## Choice of the biaxial strain in its plane for a prescribed band gap of Sb2Te3 (single layer)

We determine the biaxial strain in its plane at which the band gap of Sb2Te3 (single layer) reaches 0.782 eV within 0.005 eV, using PBE+D3(BJ) calculations in VASP 6.6.1. Calculations are available only at the following settings: -0.5, 0, +0.5 and +1 %.

An initial run at 0 % gives 0.772 eV. The value falls short of the target, and the direction of change is not yet known. A run at -0.5 % gives 0.796 eV. The target of 0.782 eV falls between the results of the adjacent settings -0.5 % and 0 %, and neither result lies within the tolerance, so no setting qualifies. The best available is 0 %, giving 0.772 eV. Interpolating linearly gives an estimate of about -0.21 %.